# Screening crystals of space group R3 by band gap

This part looks for a crystal among 15 crystals of space group R3 whose band gap is 2.824 eV, with a tolerance of 0.100 eV. Candidates are calculated one after the other with PW91, using GPAW. Before these calculations, the crystal structures were relaxed with PBE, which is another method.

The table below lists the known mean atomic mass for each of the candidates.

\begin{tabular}{lr}
\hline
candidate & mean atomic mass (u) \\
\hline
TiAl3O6 & 22.5 \\
Si3Ge3N8 & 29.6 \\
TiGa3O6 & 35.3 \\
V3GaO6 & 31.9 \\
TiIn3O6 & 48.8 \\
ZrTiNi2O6 & 35.2 \\
ZnCuPb2O6 & 63.9 \\
Al2GaInO6 & 33.5 \\
Fe2RuBiO6 & 51.8 \\
GaIn3O6 & 51.0 \\
Al3GaO6 & 24.7 \\
AlGaIn2Se6 & 80.0 \\
Li2TaVO6 & 34.2 \\
AlGaO3 & 28.9 \\
Ge3Sn3N8 & 49.0 \\
\hline
\end{tabular}

Earlier results for crystals of space group R3 show that those with a higher mean atomic mass mostly have a lower value of the band gap. This was used to guide the choice of candidates.

1. For the first candidate, Li2TaVO6, the calculated band gap is 2.465 eV.
2. The result lies below the target, so Si3Ge3N8 is tried next, as its mean atomic mass is lower (29.6 u). It gives 2.803 eV.

The result is within the tolerance, which means this crystal is the answer, found after two runs.